We search 10 films that contain tellurium for an ionisation energy of 5.5 eV, within 0.1 eV, calculating one candidate after another with HSEsol in VASP 6.6.1. Before these calculations, the structures had been relaxed with r2SCAN.

Earlier calculations provide the band gap for every candidate, listed in the following table.

| candidate | crystal structure | film | band gap (eV) |
|---|---|---|---|
| HgCdTe2(11-20) | P3m1 | 6.9 Å | 2.054 |
| ZnHg2Te3(010) | Imm2 | 6.9 Å | 1.669 |
| ZnHgTeSe(11-20) | R3m | 4.3 Å | 2.378 |
| Ag2HgSiTe4(100) | I-42m | 15.7 Å | 1.179 |
| Cd2Hg3Te3Se2(010) | Cm | 6.9 Å | 1.663 |
| Cd5Te4S(11-20) | R3m | 9.0 Å | 2.105 |
| Cd5TeSe2S2(100) | I-4m2 | 4.3 Å | 2.356 |
| Pb2TeS(11-20) | R-3m | 6.7 Å | 0.197 |
| MgTe(001) | rock salt | 11.9 Å | 1.380 |
| Cd2HgTeS2(11-20) | P3m1 | 6.4 Å | 2.057 |

For films that contain tellurium, earlier results point to a pattern: when the band gap is larger, the ionisation energy is mostly higher as well. We choose candidates with that in mind.

The first calculation, for Cd5TeSe2S2(100), gives an ionisation energy of 5.9 eV. That is too high, so the next pick has a smaller band gap: ZnHg2Te3(010), at 1.669 eV. It gives 5.5 eV. This is the crystal we were after, found after two runs.